The biaxial strain in the (11-20) plane at which the volume per atom of W4MoAs4C (P3m1) attains 14.830 Å³, to within 0.020 Å³, is to be determined. For this purpose, calculations are carried out with PBE using CP2K 2026.2. The settings open to calculation are restricted to -2.25, -1.5, -0.75 and 0 %.

The search is begun at 0 %, where 15.075 Å³ is obtained.

Because the current result is too high and stretching a crystal usually gives it more volume, the search proceeds to -0.75 %. The value found there is 14.955 Å³.

From a straight line through the two most recent results, the target is expected at about -1.53 %. At -1.5 %, the closest setting available, 14.841 Å³ is obtained.

The tolerance is thereby met, and no further runs are needed.